### Finding the share of Ti replaced by Nb at which TiSi (Pnma) reaches a set lattice parameter a

Target: a lattice parameter a of 6.6037 Å, within 0.0009 Å, for TiSi (Pnma). Setting varied: share of Ti replaced by Nb. Method: PET-MAD-S 1.6 in UPET 0.3.1. No setting other than 0, 6.25, 12.5 and 25 % can be run.

A first calculation at 0 % returns 6.6137 Å.

Starting from an end of the range gave a value that was too high. All remaining settings lie on one side, and 12.5 % is next. The result is 6.6041 Å.

This is within the tolerance, so the search ends.